The task is to find the biaxial strain in its plane that brings the minimum direct gap of GeSnSe2 (single layer) to 1.62 eV, within 0.01 eV. Each run is a calculation with r2SCAN+rVV10 in VASP 6.6.1. The allowed settings are 0, +1.5, +3 and +4.5 %, and no others.

At +1.5 %, the calculation gives 1.54 eV.

That is too low. A single point does not show the trend. A run at +4.5 % gives 1.66 eV.

A straight line through the last two runs reaches the target at about +3.5 %. The nearest available setting is +3 %. It gives 1.60 eV.

We cannot hit 1.62 eV with any available setting. The two neighbours +3 % and +4.5 % bracket it, but both fall outside the tolerance. The closer one is +3 %, which gives 1.60 eV. By linear interpolation, the target corresponds to about +3.5 %.

All runs from this exercise are collected in the following table. The order is the order of calculation.

| strain (%) | minimum direct gap (eV) |
|---|---|
| 1.5 | 1.54 |
| 4.5 | 1.66 |
| 3 | 1.60 |